Candidates with a given electron affinity from films with (001) faces

For 12 films with (001) faces, the question is which one has an electron affinity of 5.6 eV, give or take 0.2 eV. The electron affinity of each candidate is calculated in turn with rSCAN in VASP 6.6.1. The geometries come from an earlier relaxation with r2SCAN.

From earlier calculations, the candidates have the following values of the band gap.

```
candidate     crystal structure                     film  band gap (eV)
LiScO2(001)            P4_12_12                    9.9 Å            3.9
GeO2(001)              P4_12_12                   12.6 Å            2.7
CsAg2I3(001)                  –  12 Å, Ag at the surface            1.2
MgHf2O5(001)               Cmcm                   10.4 Å            4.1
SnO2(001)                  Pbcn                   10.5 Å            1.1
Li4HN(001)               I4_1/a                    4.9 Å            1.3
CsRb2I3(001)                  –  12 Å, Rb at the surface            4.2
InCl(001)                  Cmcm                    9.0 Å            2.1
NaH(001)              rock salt                    7.2 Å            3.6
BaWO4(001)               I4_1/a                   12.5 Å            5.0
CdCl2(001)                 Pnnm                    5.8 Å            3.0
AgReO4(001)              I4_1/a                   11.6 Å            2.2
```

The choice of candidates follows a pattern seen in earlier results for films with (001) faces: a larger band gap mostly comes with a smaller electron affinity.

The first candidate is Li4HN(001), and its electron affinity comes out as 1.4 eV. Too low. The search turns to SnO2(001), whose band gap of 1.1 eV is smaller, and finds 6.5 eV. With the result too high, CsAg2I3(001) follows, having a larger band gap of 1.2 eV. It gives 5.5 eV. This is the crystal that was looked for, so the search ends here.